This memo records a search for the pressure at which BaClF (P4/nmm) has a volume per atom of 21.5 Å³, within 0.1 Å³, using PBEsol+D3 in SIESTA. Runs are available only at the following settings: 0, 0.5, 1 and 2 GPa.

The first run, at 0 GPa, gives 22.3 Å³. Status: too high. Because pressure lowers the volume per atom, the search moves to 1 GPa, which yields 21.9 Å³. From a straight line through the two latest results, the target falls at roughly 2.00 GPa. The closest available setting is 2 GPa. It yields 21.5 Å³. This is within tolerance of the target, and the search ends.